**Step by step: choosing the thickness of a film with (110) faces for a wanted surface energy in Al2RhIr (P4/mmm)**

Our goal was a surface energy of 2.22 J/m², within 0.01 J/m², for Al2RhIr (P4/mmm). The question was which thickness of a film with (110) faces gave this, and we found out by calculation with r2SCAN in GPAW. We restricted ourselves to 4.2, 6.3, 8.4 and 10.5 Å, because no calculations could be carried out at any other setting.

We started at 10.5 Å and got 1.98 J/m². We had started at one end of the range, and the result there was already too low. Because no setting lay further out on that side, the search could only continue in the other direction. The next run used 6.3 Å and returned 2.07 J/m². The last step went the right way but not far enough. We moved further, to 4.2 Å, and got 2.22 J/m². This met the target of 2.22 J/m² within the tolerance, so we stopped.

The following table summarizes each run described above, from the first to the last.

| thickness (Å) | surface energy (J/m²) |
|---|---|
| 10.5 | 1.98 |
| 6.3 | 2.07 |
| 4.2 | 2.22 |